**Screening crystals of space group Imm2 for a given shear modulus**

Which of 13 crystals of space group Imm2 has a shear modulus of 34 GPa, within 1 GPa? The shear modulus is calculated with Stillinger-Weber in LAMMPS, one candidate at a time.

The mean nearest-neighbour distance of each candidate is known from earlier calculations. The values are listed below.

| candidate | mean nearest-neighbour distance (Å) |
|---|---|
| ZnCd2Te3 | 2.701 |
| Zn2HgTe3 | 2.668 |
| ZnCd2Hg2S5 | 2.477 |
| Zn5TeSe3S | 2.457 |
| ZnCd2Hg2Te5 | 2.756 |
| Cd4HgS5 | 2.527 |
| ZnCd2Se3 | 2.516 |
| CdHg4Se5 | 2.629 |
| ZnCd2S3 | 2.411 |
| ZnCd4Se3S2 | 2.499 |
| Zn4HgTe5 | 2.656 |
| Zn4CdTe4S | 2.547 |
| Zn3Hg2Se5 | 2.494 |

For crystals of space group Imm2, a larger mean nearest-neighbour distance mostly goes with a lower shear modulus. The search uses this trend to pick candidates.

The first candidate is Zn4HgTe5. Its shear modulus comes out at 19 GPa. Since the result is too low, ZnCd2S3 comes next. Its mean nearest-neighbour distance of 2.411 Å is smaller. The calculation gives 34 GPa. This meets the target of 34 GPa, so the search ends here.